Which of these 8 crystals that contain aluminium has a density of 3.8 g/cm³, within 0.1 g/cm³? The density is calculated with PBEsol+D3 in GPAW, one candidate at a time.

The table below gives the known mean atomic mass of each candidate.

```
candidate,mean atomic mass (u)
MgAlGaSe4 (I-4),62.41
AlGa3Sb4 (P3m1),90.40
GaAlAs2 (Pmn2_1),61.64
Al2Ga2AsP3 (Amm2),45.16
Al3AsP2 (P3m1),36.30
Al6AsP5 (P3m1),32.64
AlGaInAs3 (P3m1),72.72
AlGa2As3 (Cc),65.20
```

The choice is guided by earlier results for crystals that contain aluminium, where the density is mostly higher when the mean atomic mass is higher.

First up is Al3AsP2. Its density comes out at 2.9 g/cm³.

Since that is too low, we pick GaAlAs2, whose mean atomic mass is higher at 61.64 u. Its result is 4.5 g/cm³.

The last two results, joined by a straight line, point to a mean atomic mass near 50.55 u. Of the remaining crystals, Al2Ga2AsP3 fits best (45.16 u). Its result is 3.6 g/cm³.

No match this time. For the target (3.8 g/cm³), the results and the selection rule point to a mean atomic mass somewhere between 45.16 u and 61.64 u, and none of the candidates left to try lies there. Closest so far: Al2Ga2AsP3, with 3.6 g/cm³.